# Search among crystals that contain titanium by bulk modulus

Which of 11 crystals that contain titanium has a bulk modulus of 153.2 GPa, within 4.0 GPa? The bulk modulus is calculated for one candidate at a time with PET-OMAD-S in UPET. Earlier calculations give the following values of formation energy for the candidates.

\begin{tabular}{lrr}
\hline
candidate & structure & formation energy (eV/atom) \\
\hline
ZrTi6N7 & R-3m & -1.9446 \\
Ti3PtGe4 & Pm & -0.5435 \\
TiCu & P4/nmm & -0.1593 \\
TiCdAs2 & R3m & -0.1458 \\
Hf2Ti2CN & P2 & -1.0230 \\
Ti2TaMo3 & Cmmm & -0.0888 \\
TiAl2 & Cmcm & -0.3561 \\
Sc2TiB6 & R-3m & -0.9707 \\
Ti4PdPt3Si3Sn & R3m & -0.8631 \\
TiPtSiGe & Pm & -0.5850 \\
TiPdPt2Si3Ge & Pm & -0.5954 \\
\hline
\end{tabular}

In earlier results for crystals that contain titanium, those with a higher formation energy were mostly the ones with a lower bulk modulus. This is used to pick the next candidate.

First comes TiAl2, whose bulk modulus comes out as 98.2 GPa. Too low. Moving to a lower formation energy, the next choice is Ti4PdPt3Si3Sn (-0.8631 eV/atom), which yields 158.4 GPa. The next candidate, TiPdPt2Si3Ge, has a higher formation energy (-0.5954 eV/atom), as the last result was too high. It gives 155.6 GPa. Since the result falls within the tolerance of the target, this crystal is the answer and the search ends.